## TiSn3Te4S4 (R3m): adjusting share of Te replaced by Se to reach a prescribed formation energy

This search seeks the share of Te replaced by Se for which TiSn3Te4S4 (R3m) has a formation energy of −0.49 eV/atom, with a tolerance of 0.01 eV/atom. Each run is a PBEsol calculation performed in VASP 6.6.1. Within this study, a crystal can be evaluated at 0, 25, 50, 75 and 100 % only.

A first calculation is made at 25 % and returns −0.46 eV/atom. As the result exceeds the target and its dependence on the setting is not yet known, a second point is taken at 75 %, which gives −0.52 eV/atom. Drawing a straight line through the two most recent points, one expects the target at roughly 50 %. The run at 50 %, the nearest available setting, gives −0.49 eV/atom. The target of −0.49 eV/atom is thereby met within the tolerance, and the search stops here.